Which share of Cd replaced by Zn brings Cd3Se2S (R3) to the wanted band gap?

The task is to find the share of Cd replaced by Zn that brings the band gap of Cd3Se2S (R3) to 1.75 eV, within 0.03 eV. Calculations with r2SCAN in VASP 6.6.1 answer it. We restrict the search to 0, 16.7, 66.7, 83.3 and 100 %, since the setup allows runs at these settings only.

The first result is 1.69 eV, at 66.7 %. Since the value is too low and one point gives no direction, we make a second run at 100 %. It yields 2.08 eV. We now know the target lies between 66.7 % and 100 %. A run at 83.3 %, in between, gives 1.76 eV. This lies within the tolerance, and the search closes after three runs. By interpolation, the setting for exactly 1.75 eV is about 80.9 %.

The next table summarizes all runs described above, in the order in which we carried them out.

```
share replaced (%),band gap (eV)
66.7,1.69
100,2.08
83.3,1.76
```